Matching a wanted basal-plane Drude plasma energy within crystals of space group P-3m1 that contain ruthenium

Among 11 crystals of space group P-3m1 that contain ruthenium, we search for one whose basal-plane Drude plasma energy is 6.109 eV within 0.200 eV. The candidates are calculated one by one with PBE, using VASP. From earlier calculations, the volume per atom of each candidate is already known. The values are listed below.

| candidate | volume per atom (Å³) |
|---|---|
| Sc3CuRu2 | 16.73 |
| Al3Rh2Ru | 13.46 |
| RhRu | 13.92 |
| NbAl2Ru3 | 14.38 |
| ScAl2Ru3 | 14.56 |
| Al3RhRu2 | 13.50 |
| CoRu | 12.48 |
| Sc2AlRu3 | 15.54 |
| IrRu | 14.15 |
| Al3Ni2Ru | 12.64 |
| NiRu | 12.56 |

In crystals of space group P-3m1 that contain ruthenium, as earlier results show, the basal-plane Drude plasma energy mostly decreases as the volume per atom becomes larger. This served as our guide in the search.

1. The first candidate is Sc3CuRu2, and its basal-plane Drude plasma energy comes out as 3.614 eV.
2. Since the value is too low, the next choice is ScAl2Ru3, with a smaller volume per atom of 14.56 Å³. Its result is 4.715 eV.
3. Too low, so we move to a smaller volume per atom. The candidate Al3Rh2Ru has 13.46 Å³ and gives 5.421 eV.
4. The result is below the target. We therefore pick Al3Ni2Ru, whose volume per atom is smaller at 12.64 Å³, and obtain 4.977 eV.
5. Against expectation, Al3Ni2Ru took us further from the target. The volume per atom is clearly not the only factor, so we keep searching. Since the value is too low, the next choice is CoRu, with a smaller volume per atom of 12.48 Å³. Its result is 6.227 eV.

This is the crystal we were looking for, so the search ends here.